Search among films that contain indium for a given surface energy

Question: which of 9 films that contain indium has a surface energy of 0.553 J/m², within 0.040 J/m²? The surface energy is calculated with PBEsol in VASP, one candidate at a time. The candidates and their mean nearest-neighbour distance, taken from earlier calculations:

```
candidate	crystal structure	film	mean nearest-neighbour distance (Å)
InPt4Sb(010)	C2/m	5.9 Å	2.62
AlIn4P5(11-20)	R3m	6.1 Å	2.47
In2SbAs(11-20)	R3m	6.7 Å	2.68
InCuO2(11-20)	P3m1	6.9 Å	1.97
Sc5InN6(100)	C2/m	4.8 Å	2.20
AlInO3(11-20)	R3m	8.1 Å	1.89
InNi(110)	CsCl type	6.6 Å	2.63
InAgSe2(110)	I-42d	12.9 Å	2.57
In2AsP(11-20)	R3m	6.3 Å	2.56
```

For films that contain indium, earlier results indicate that the surface energy is mostly lower when the mean nearest-neighbour distance is larger. This is used to select candidates.

The search begins with InAgSe2(110), for which the calculated surface energy is 0.328 J/m². The result is too low. AlIn4P5(11-20), with a smaller mean nearest-neighbour distance of 2.47 Å, follows and gives 0.758 J/m². A straight line through the last two results puts the target at a mean nearest-neighbour distance of about 2.52 Å. Of the remaining candidates, In2AsP(11-20) comes nearest (2.56 Å). It gives 0.639 J/m². Search ended without a match. From the results obtained and the search rule, the wanted crystal should have a mean nearest-neighbour distance between 2.56 Å and 2.57 Å. No untried candidate falls in this interval. Closest result: In2AsP(11-20), with 0.639 J/m².